The question here concerns ZnCdSeS (P3m1): for what biaxial strain in the (0001) plane is its mean nearest-neighbour distance equal to 2.493 Å, within 0.001 Å? I address it with PBE, as implemented in GPAW. Calculations are available only at the following settings: -1, 0, +1 and +2 %.

I started the search at 0 %, where the value comes out as 2.482 Å. The search has so far produced a value that is too low. As stretching a crystal usually moves its atoms apart, the setting to try next is +1 %. Its result is 2.493 Å. The result falls within the tolerance, and two runs were enough to reach it.